**The share of Sc replaced by Al at which Sc3InO6 (R3) reaches the wanted volume per atom**

The question was at which share of Sc replaced by Al the volume per atom of Sc3InO6 (R3) reaches 9.7 Å³, to within 0.1 Å³. I've tried to answer it with SevenNet-l3i5 calculations in SevenNet 0.13.0. We can run at 0, 33.3, 66.7 and 100 %, but not at anything in between or beyond those.

Starting at 33.3 %, I obtained 11.3 Å³. Too high, then, though from one point there's no telling which way to go. I therefore did a second run at 0 %, which came out at 12.3 Å³. Going by a straight line through the two most recent runs, the target should lie near 87 %. I used the nearest available setting, 100 %, which gave 9.7 Å³. That falls within the tolerance, so no further runs were needed.